## Finding the biaxial strain in the (010) plane at which LuSbPNF2 (Pm) reaches a target volume per atom

For LuSbPNF2 (Pm), the aim is to find the biaxial strain in the (010) plane at which the volume per atom comes to 18.77 Å³, within 0.03 Å³, using PBE calculations in VASP. Only the settings 0, +0.8, +1.6 and +2.4 % were available for the runs.

At +2.4 %, the first run yields 19.00 Å³.
It is known that stretching a crystal usually gives it more volume. With the present value too high, the next run therefore uses +1.6 %, which yields 18.77 Å³.
Here the tolerance is met, and the search stops after two runs in total.